Share of Na replaced by Li needed for a given density of Na (hcp)

Which share of Na replaced by Li gives Na (hcp) a density of 1.025 g/cm³, within 0.020 g/cm³? Runs with r2SCAN in GPAW are used to find it. Runs are available only at 0, 33.3, 83.3 and 100 %.

The first run, at 83.3 %, gives 0.668 g/cm³.

This is below the target. A second run at 0 % is needed to see the trend. It gives 1.013 g/cm³.

No further runs are needed. The tolerance is met.